Calculations with PBE+D3(BJ) in VASP 6.6.1 were used to determine the strain along [111] under uniaxial stress at which BP (zinc blende) attains a volume per atom of 11.361 Å³, within 0.009 Å³. Only the settings -1, -0.5, 0, +0.5 and +1 % are accessible in the present set of runs.

At 0 %, the initial calculation yields 11.431 Å³.

At this stage the result was too high. It is known that stretching a crystal usually gives it more volume, so -1 % was chosen next, giving 11.336 Å³.

The target lies between the results at -1 % and 0 %, so -0.5 % was tried next. It gives 11.383 Å³.

The search ended without a match. Although the target of 11.361 Å³ falls between the results for -1 % and -0.5 %, which are adjacent settings, both lie outside the tolerance. Of the two, -0.5 % comes closest (11.383 Å³). A straight line between them reaches the target at roughly -0.73 %.